## Finding the pressure that gives AlInO3 (P6_3/mmc) a chosen lattice parameter a

For AlInO3 (P6_3/mmc) I look for the pressure at which the lattice parameter a comes to 3.2544 Å, within 0.0010 Å, using SevenNet-0+D3(BJ) calculations in SevenNet 0.13.0. For this question I work with the settings 0, 1.5, 3 and 4.5 GPa only, because those are the ones at which a run can be done.

At 1.5 GPa I obtain 3.2634 Å. The value so far is too high. Since pressure usually shortens the lattice parameters, I move to 4.5 GPa, which gives 3.2468 Å. Drawing a straight line through the last two results, I expect the target near 3.1 GPa. I take the closest available setting, 3 GPa, and get 3.2550 Å. This is close enough to the target of 3.2544 Å, and the search ends after three runs.

For reference, here are all of these runs in the order I carried them out.

\begin{tabular}{lr}
\hline
pressure (GPa) & a (Å) \\
\hline
1.5 & 3.2634 \\
4.5 & 3.2468 \\
3 & 3.2550 \\
\hline
\end{tabular}